Which thickness of a film with (001) faces gives WGe2 (I4/mmm) a surface energy of 1.75 J/m², to within 0.01 J/m²? Runs with PBEsol in VASP settle the question. For this task, you pick your runs from 4.1, 8.2, 12.3 and 16.4 Å and from nothing else.

At 12.3 Å, the first calculation yields 1.81 J/m². The value is above the target. A single run gives no direction, so you try 4.1 Å next and get 1.70 J/m². With the target bracketed by 4.1 Å and 12.3 Å, you choose 8.2 Å between them and obtain 1.75 J/m². The value is within the tolerance, and the search ends after three runs.